To find a crystal among 9 crystals of space group Amm2 whose Debye temperature equals 213.90 K within 6.00 K, we calculated the Debye temperature candidate by candidate using Stillinger-Weber in LAMMPS.

Earlier calculations provide the volume per atom for each candidate, and these values are collected in the following table.

```json
[
  {"candidate": "Hg4TeSeS2", "volume per atom (Å³)": 27.807},
  {"candidate": "Zn2Cd2Te2SeS", "volume per atom (Å³)": 27.190},
  {"candidate": "Cd2Hg2TeSeS2", "volume per atom (Å³)": 27.712},
  {"candidate": "Zn4TeSeS2", "volume per atom (Å³)": 22.908},
  {"candidate": "Zn2Cd2TeSeS2", "volume per atom (Å³)": 25.112},
  {"candidate": "ZnCd3SeS3", "volume per atom (Å³)": 24.291},
  {"candidate": "Hg8Te6SeS", "volume per atom (Å³)": 31.767},
  {"candidate": "ZnCd3Te3S", "volume per atom (Å³)": 29.903},
  {"candidate": "Zn4TeS3", "volume per atom (Å³)": 22.219}
]
```

Among crystals of space group Amm2, earlier results indicate that a larger volume per atom is mostly accompanied by a lower Debye temperature. This relation was used to select the next candidate.

The first candidate, Zn2Cd2TeSeS2, gives a Debye temperature of 287.12 K. The value exceeds the target, and we therefore selected Hg4TeSeS2, whose volume per atom of 27.807 Å³ is larger. Its calculation gives 169.92 K. A straight line through the last two results puts the target at a volume per atom of about 26.796 Å³. Of the candidates left, Zn2Cd2Te2SeS comes nearest, with 27.190 Å³. It gives 245.36 K. Going by a linear estimate through the last two results, the target lies at a volume per atom near 27.447 Å³. Among the remaining crystals, Cd2Hg2TeSeS2 is closest with 27.712 Å³, and it gives 210.71 K. This crystal is therefore the one sought, and the search ended after four runs.